The question here is which of the 12 single layers comes to an electron affinity of 4.77 eV, to within 0.05 eV. Calculations are done one candidate at a time, with LDA in GPAW. Before these calculations, all geometries had been optimised using r2SCAN+D3(BJ). Earlier calculations give the following values of band gap for the candidates:

```
candidate  band gap (eV)
BiI3                2.45
WMo3S8              1.68
HfS2                1.15
Hf3SeS5             0.97
ZrHfSe4             0.36
Sb2TeSe2            0.73
CaH2O2              4.49
WS3                 1.22
SiP                 1.73
Hf2Se3S             0.55
WMoSe4              1.48
BiSbTe3             0.73
```

Earlier results for single layers show that those with a larger band gap mostly have a smaller electron affinity, and this guided the choice of candidates.

First candidate: ZrHfSe4, 5.38 eV.

As the result exceeds the target, the next candidate has a larger band gap. Sb2TeSe2 (0.73 eV) yields 4.75 eV.

That matches 4.77 eV closely enough, so the search stops after two runs.